To find the pressure for which the density of AlBN2 (Pmm2) equals 2.511 g/cm³ within 0.010 g/cm³, we run a series of rev-vdW-DF2 calculations in Quantum ESPRESSO 7.5. The choice is restricted to the settings 0, 1.5, 3 and 4.5 GPa, since runs are possible at these values only.

A first calculation at 0 GPa yields 2.326 g/cm³. So far the value is too low. Since pressure raises the density, the next run moves to the side that this points to, with 1.5 GPa, and gives 2.434 g/cm³. A linear estimate through the two most recent results points to about 2.6 GPa. At 3 GPa, the nearest setting available, we get 2.515 g/cm³. Since this lies within the tolerance, no further runs are needed.

The runs discussed so far are gathered below, listed in the sequence in which they were done.

```
pressure (GPa),density (g/cm³)
0,2.326
1.5,2.434
3,2.515
```